## On the strain along [111] under uniaxial stress required for a given volume per atom of SrTiO3 (cubic perovskite)

At which strain along [111] under uniaxial stress does the volume per atom of SrTiO3 (cubic perovskite) come to 11.695 Å³, within 0.020 Å³? Calculations with PBEsol, carried out in GPAW, are used to answer this. A run may be performed at each of the settings -3, -1.5, 0, +1.5 and +3 %, but at no other setting.

The search begins at +3 %, where the result is 12.045 Å³. The result so far is too high, and since stretching a crystal usually gives it more volume, the setting +1.5 % is the appropriate next step. It gives 11.953 Å³. Drawing a straight line through the last two points puts the target near -2.7 %. The next run is therefore made at -3 %, the nearest available setting, and gives 11.685 Å³. The target is thus met within the tolerance, and the search concludes after three runs.